### Candidates from crystals that contain tin with a target maximum zone-centre phonon frequency without LO shift

Which of 12 crystals that contain tin has a maximum zone-centre phonon frequency without LO shift of 155 cm⁻¹, within 10 cm⁻¹? The maximum zone-centre phonon frequency without LO shift is calculated for one candidate at a time with PBE in CP2K 2026.2.

The table lists the mean nearest-neighbour distance of every candidate, taken from earlier calculations.

```
candidate,structure,mean nearest-neighbour distance (Å)
Sn2PbSe3,P-3m1,3.06
Si2GeSn,R3m,2.48
SiGe4Sn,P3m1,2.50
Sn3PbS4,R-3m,2.95
Ge2Sn3,P4/mbm,3.06
CdSnSeS,P4/mmm,2.88
Li2SnPb,Heusler,3.07
InAuSn2,P-3m1,2.94
AuPdSn2,P-3m1,2.82
Si2GeSnO8,Immm,1.84
CuPd3Sn2,Immm,2.72
SnPbSeS,P4/mmm,3.03
```

The choice follows a trend seen in earlier results for crystals that contain tin: where the mean nearest-neighbour distance is larger, the maximum zone-centre phonon frequency without LO shift is mostly lower.

The first candidate is CdSnSeS, with a calculated maximum zone-centre phonon frequency without LO shift of 142 cm⁻¹. The value is below the target, so AuPdSn2 comes next. Its mean nearest-neighbour distance, 2.82 Å, is smaller, and its result is 165 cm⁻¹. This is the crystal that was looked for, after two runs.